We look for the share of Al replaced by In at which AlGaO3 (R-3) has a volume per atom of 9.4 Å³, within 0.1 Å³, and run PBE calculations in VASP to find it. For this question, the data set offers runs at 0, 25, 50, 75 and 100 % and nowhere else.

Starting at 100 %, the calculation gives 11.6 Å³. A value that is too high at the outermost setting leaves only one direction open. The search therefore tries 75 % next and obtains 11.0 Å³. A straight line through the two latest runs hits the target at roughly 8 %. At 0 %, the nearest available setting, the result is 9.4 Å³. The target, 9.4 Å³, is reached within the tolerance, and the search stops.